# Finding the biaxial strain in its plane that gives Mo3Se5S (single layer) the wanted mean nearest-neighbour distance

The aim of this search is the biaxial strain in its plane that brings the mean nearest-neighbour distance of Mo3Se5S (single layer) to 2.4933 Å within 0.0008 Å. All runs use PBE in Quantum ESPRESSO. I can only run calculations at the following settings: -0.75, 0, +0.75 and +1.5 %.

My first calculation was at 0 %. The result is 2.4825 Å. The value so far was too low. Since stretching a crystal usually moves its atoms apart, I moved to +1.5 %, on the side this points to, and obtained 2.4933 Å. With that, the target of 2.4933 Å is met within the tolerance, after two runs in total.